### Matching a wanted work function among films with (100) faces

Which of 11 films with (100) faces has a work function of 4.70 eV, within 0.02 eV? We calculate the work function for one candidate at a time, with PBE in GPAW.

For each candidate, the mean nearest-neighbour distance comes from earlier calculations. They are listed here.

| candidate | crystal structure | film | mean nearest-neighbour distance (Å) |
|---|---|---|---|
| Ta6Al2Ga7(100) | – | 10 Å, Al at the surface | 2.718 |
| W3Si4Ge2(100) | Fmm2 | 9.2 Å | 2.551 |
| NiGe(100) | Pnma | 10.8 Å | 2.373 |
| CaBe2Ge2(100) | P4/nmm | 6.0 Å | 2.490 |
| InBi(100) | P4/nmm | 9.9 Å | 3.165 |
| Ta2Ga3(100) | P4/m | 16.0 Å | 2.702 |
| TaNbN2(100) | Amm2 | 7.4 Å | 2.144 |
| ZrTe(100) | Pnma | 7.4 Å | 2.846 |
| TaVP2(100) | Imm2 | 9.7 Å | 2.391 |
| NbAs(100) | I4_1md | 6.9 Å | 2.564 |
| CoPtW2P2(100) | Pmn2_1 | 5.9 Å | 2.317 |

The choice follows a trend seen in earlier results for films with (100) faces. In these crystals, the work function mostly falls as the mean nearest-neighbour distance rises. A larger mean nearest-neighbour distance usually means a smaller work function.

We start with CoPtW2P2(100). The result is 4.94 eV. The result is above the target. We turn to a crystal with a larger mean nearest-neighbour distance: W3Si4Ge2(100), at 2.551 Å. Its result is 4.40 eV. A linear estimate puts the ideal mean nearest-neighbour distance at about 2.421 Å. Among those left, TaVP2(100) is nearest with 2.391 Å. It gives 4.71 eV. So the search has found its crystal. It took three runs.